We have 14 crystals that contain lanthanum. We want one with an effective electron mass of 1.26 mₑ, give or take 0.04 mₑ. Each candidate is calculated separately with LDA in VASP 6.6.1. The table below lists the band gap for each candidate. These values come from earlier calculations.

```json
[
  {"candidate": "LaLu2YO6", "structure": "P-3m1", "band gap (eV)": 3.154},
  {"candidate": "La3YO6", "structure": "Cm", "band gap (eV)": 3.783},
  {"candidate": "La2GaInO6", "structure": "P4/mmm", "band gap (eV)": 1.666},
  {"candidate": "LaYTa2O8", "structure": "P2", "band gap (eV)": 3.860},
  {"candidate": "La2YScO6", "structure": "P4/mmm", "band gap (eV)": 1.741},
  {"candidate": "LiLaSn2O6", "structure": "Pmm2", "band gap (eV)": 1.727},
  {"candidate": "La2LuAlO6", "structure": "C2/m", "band gap (eV)": 3.732},
  {"candidate": "LaAlO3", "structure": "P3m1", "band gap (eV)": 2.516},
  {"candidate": "La2YAlO6", "structure": "C2/m", "band gap (eV)": 3.941},
  {"candidate": "LaLuO3", "structure": "P3m1", "band gap (eV)": 4.109},
  {"candidate": "LaAgI4", "structure": "Pmc2_1", "band gap (eV)": 1.736},
  {"candidate": "La2AlGaO6", "structure": "R-3", "band gap (eV)": 4.229},
  {"candidate": "LaAl2BiO6", "structure": "R32", "band gap (eV)": 2.754},
  {"candidate": "LaAl2BiO6", "structure": "Imm2", "band gap (eV)": 2.889}
]
```

Here is a rule of thumb for crystals that contain lanthanum. When the band gap is larger, the effective electron mass is mostly larger, too. Earlier results support this, and we use it to choose.

Take La2YScO6 first. It gives 0.76 mₑ. We fell short. So we pick LaAl2BiO6 (Imm2), which has a larger band gap of 2.889 eV. The result is 0.34 mₑ. That is a step back. LaAl2BiO6 (Imm2) moved away from the target, against the trend. So the band gap alone does not decide it. We fell short. So we pick La2AlGaO6, which has a larger band gap of 4.229 eV. The result is 1.23 mₑ. This is close enough to 1.26 mₑ. So this crystal is the one we wanted.